Which of these 13 crystals that contain gallium has a bulk modulus of 53.77 GPa, within 5.00 GPa? Each candidate is calculated in turn, with PET-OMAD-S in UPET.

From earlier calculations, the formation energy is known for every candidate. It is listed below.

| candidate | structure | formation energy (eV/atom) |
|---|---|---|
| Al3Ga3As5N | P31m | -0.43 |
| Ga7Sb4As3 | Cm | -0.19 |
| Ga2InBiSb2 | P3m1 | -0.04 |
| Ga3In3As2P4 | Cm | -0.26 |
| AlGa2In3As6 | P31m | -0.25 |
| AlGa2SbP2 | P3m1 | -0.29 |
| GaRu | CsCl type | -0.31 |
| Sc2V2AlGaAs2 | P2_1 | -0.50 |
| ScGa5N6 | Cm | -0.77 |
| Sc3GaIn4N8 | P3m1 | -0.72 |
| GaInS2 | P4/mmm | -0.43 |
| Al2GaBP2N2 | Pm | -0.59 |
| Y2GaSn2Bi | Amm2 | -0.58 |

Earlier results for crystals that contain gallium show a trend. Those with a higher formation energy mostly have a lower bulk modulus. This guides the choice.

1. The search begins with GaRu, whose bulk modulus is 206.45 GPa.
2. The result is above the target. So the next pick is Ga2InBiSb2, with a higher formation energy of -0.04 eV/atom. It gives 42.68 GPa.
3. The result is below the target. So the next pick is Ga7Sb4As3, with a lower formation energy of -0.19 eV/atom. It gives 52.71 GPa.

That is close enough to 53.77 GPa. This crystal is the answer.